# Target band gap across crystals of space group F-43m

This search looks for a band gap of 3.1 eV, within 0.1 eV, among 14 crystals of space group F-43m, calculating one candidate at a time with PBE in VASP.

From earlier calculations, the candidates have the following mean nearest-neighbour distances:

| candidate | mean nearest-neighbour distance (Å) |
|---|---|
| NiCuAgBi | 2.827 |
| Cd4SiSnO8 | 1.965 |
| LiScIr4O8 | 2.072 |
| AlNiAgRu | 2.636 |
| TiAl4W | 2.676 |
| CsRbSnBr6 | 2.939 |
| RbNaTiF6 | 2.072 |
| HfSnO4 | 1.937 |
| LaZrAlPbO6 | 2.111 |
| CaFePbBiO6 | 2.117 |
| BaSrMgTeO6 | 2.154 |
| KSrNbWO6 | 2.160 |
| CoCu2Au | 2.598 |
| MgAl2N2F2 | 1.973 |

Within crystals of space group F-43m, earlier results indicate that the band gap is mostly smaller where the mean nearest-neighbour distance is larger. This guides which candidate comes next.

First calculated is RbNaTiF6: 4.8 eV. A larger mean nearest-neighbour distance should lower the result, so AlNiAgRu (2.636 Å) follows and gives 0.0 eV. The last two results, joined by a straight line, place the target at a mean nearest-neighbour distance of about 2.272 Å. KSrNbWO6, at 2.160 Å, is nearest and gives 0.0 eV. A smaller mean nearest-neighbour distance should raise the result, so LaZrAlPbO6 (2.111 Å) follows and gives 3.1 eV. This crystal fits the target, and no further candidates are needed.